### Picking one of the films that contain lithium by its electron affinity

The goal is to find which of 8 films that contain lithium has an electron affinity of 1.356 eV, within 0.040 eV. The electron affinity is calculated with LAK in VASP 6.6.1, one candidate at a time. The structures used here come from an earlier relaxation with r2SCAN.

The table below lists the band gap of each candidate. These values come from earlier calculations.

| candidate | crystal structure | film | band gap (eV) |
|---|---|---|---|
| Li2GePbS4(100) | I-42m | 16.2 Å | 2.343 |
| LiBO2(010) | P2_1/c | 8.7 Å | 5.886 |
| Li2S(11-20) | P6_3/mmc | 3.9 Å | 3.292 |
| Li2GeO3(100) | Cmc2_1 | 14.5 Å | 4.623 |
| Li2CN2(100) | I4/mmm | 5.5 Å | 3.581 |
| LiCl(110) | rock salt | 8.9 Å | 5.687 |
| LiC(100) | Immm | 7.3 Å | 4.028 |
| Li4HN(001) | I4_1/a | 7.4 Å | 0.930 |

Among films that contain lithium, a larger band gap mostly goes with a smaller electron affinity. This is known from earlier results. It helps us choose the next candidate.

1. The first candidate is LiBO2(010). Its electron affinity comes out as 0.899 eV.
2. The value lies below the target. A crystal with a smaller band gap is therefore next. This is Li2GeO3(100), at 4.623 eV. The result is 1.948 eV.
3. From the last two results, a straight line points to a band gap near 5.336 eV. Among those left, LiCl(110) has the closest value, 5.687 eV. The calculation gives 1.379 eV.

The target of 1.356 eV is met within the tolerance. The search over crystals took three runs.